To identify the volume per atom giving a band gap of 1.65 eV (tolerance 0.02 eV) for SrTe (rock salt), we performed BLYP calculations in the unnamed code at several settings. Runs are available at 33.855, 35.402, 39.119, 39.65 and 39.917 Å³ and at no other settings.

A calculation at 39.917 Å³ gives a value of 2.04 eV. Since the first run was made at an extreme setting and the value obtained was too high, the remaining settings all lie on one side. Of these, 39.119 Å³ is the next, and it gives 2.00 eV. From the last two runs, a linear estimate puts the target at approximately 32.14 Å³. At 33.855 Å³, the closest available setting, the value is 1.64 eV. As this falls within the tolerance, the search stops, having taken three runs in total.